# Search over strain along [0001] under uniaxial stress for a target band gap of AlB2P3 (P3m1)

The target was a band gap of 0.28 eV for AlB2P3 (P3m1), with a tolerance of 0.01 eV, and the setting to find was the strain along [0001] under uniaxial stress. All runs used PW91 in SIESTA. The geometries came from an earlier relaxation with PBE. Runs were possible at -1, -0.5, 0 and +0.5 % and at no other settings.

The first run, at 0 %, gave 0.23 eV. Too low, and one point was not enough to know the direction. A second run at -1 % gave 0.33 eV.

A straight line through the last two runs reached the target at about -0.50 %. The nearest available setting was -0.5 %, which gave 0.28 eV. The result was within the tolerance, which ended the search after three runs.